This section determines, by PBEsol calculations in GPAW, the share of Co replaced by In that brings the lattice parameter a of NaCoO2 (R-3m) to 2.90 Å within 0.02 Å. The set of permitted settings is restricted to 0, 33.3, 66.7 and 100 %.

The first run, at 100 %, gives 3.24 Å. With 66.7 %, the next run gives 3.13 Å. This setting was chosen because the first run, made at the outermost available setting, gave a value above the target, which leaves settings on one side only.

Right direction, insufficient step. Next run at 33.3 %: 3.01 Å. Assuming a straight line through the last two results, the target lies near 3 %. The run is made at the closest available setting, 0 %, and gives 2.90 Å. The tolerance is met, and no further runs are needed. The search took four runs.